Calculations with PBEsol+rVV10 in Quantum ESPRESSO, one candidate at a time, should find which of 11 crystals of two elements has a density of 3.43 g/cm³ within 0.50 g/cm³.

The known mean atomic mass of all candidates appears in the following table.

```
candidate    structure  mean atomic mass (u)
MgSe       zinc blende                    52
CuPd              R-3m                    85
PdPt              R-3m                   151
NiPt            P4/mmm                   127
MnNi3       Cu3Au type                    58
BN         zinc blende                    12
MgS          rock salt                    28
PtSe2        CdI2 type                   118
TiAs         NiAs type                    61
TiNi         CsCl type                    53
TaRu            P4/mmm                   141
```

Earlier results for crystals of two elements guide the search. In these crystals, the density is mostly higher when the mean atomic mass is higher.

Starting with MnNi3, we find a density of 9.20 g/cm³. The result lies above the target. We therefore turn to BN, whose mean atomic mass of 12 u is lower, and obtain 3.53 g/cm³. That matches the target of 3.43 g/cm³, and the search stops after two runs.